The task is to find the biaxial strain in the (10-10) plane at which the in-plane stress of GaInCu2O4 (P-3m1) reaches 5.0 GPa, within 0.5 GPa. PBE calculations in VASP 6.6.1 provide the answer. The setup permits calculations at -2, -1, +1 and +2 % and at no other settings.

We start at +1 % and obtain 2.7 GPa.

The current result is too low, and more stretching needs more tensile stress. The search therefore tries +2 % next and obtains 5.1 GPa.

This is close enough to 5.0 GPa to meet the tolerance, so no further runs follow.